Which biaxial strain in the (001) plane gives Al6PN5 (Cm) the density we want

The target is a density of 3.071 g/cm³ for Al6PN5 (Cm), within 0.006 g/cm³. I varied the biaxial strain in the (001) plane and calculated each setting with MACE-MPA-0 in MACE. I can only run it at -3, -2, -1 and 0 %.

At −3 %, the first result is 3.113 g/cm³. The current value is too high. The relevant fact here is that stretching a crystal usually lowers its density. Following it, the next setting is −1 %. That run gives 3.035 g/cm³. The linear estimate from the last two runs is about −1.9 %. I used −2 %, the closest setting, and got 3.073 g/cm³. That is within the tolerance, so the search stops here.

I have put every run in the table below, in order.

```
strain (%)  density (g/cm³)
−3                    3.113
−1                    3.035
−2                    3.073
```